## Matching a required electronic permittivity within a set of crystals that contain fluorine

Calculations with PBE in VASP were run one candidate at a time to find which of 9 crystals that contain fluorine gives an electronic permittivity of 2.1 within 0.1. The table below records the minimum direct gap of each candidate, as obtained in earlier calculations.

```
candidate  structure  minimum direct gap (eV)
Rb2BrF        P4/mbm                      3.6
SnF2        P4_12_12                      3.9
CdF2            Pbcn                      3.0
CsNaF2        P4/mmm                      4.1
RbKCa2F6       Fm-3m                      6.3
BaSrF4        P4/mmm                      6.5
CaSnF6           R-3                      5.4
ScHF2         P4/mmm                      3.0
RbF         P6_3/mmc                      4.8
```

Among crystals that contain fluorine, earlier data showed minimum direct gap and electronic permittivity mostly moving in opposite directions: a larger minimum direct gap usually meant a lower electronic permittivity. Candidates were picked accordingly. The initial candidate, CdF2, yielded an electronic permittivity of 2.6. To bring the value down, a larger minimum direct gap was needed. CsNaF2, at 4.1 eV, was calculated and returned 2.1. The result met the target of 2.1 within the tolerance, so this was the crystal being sought.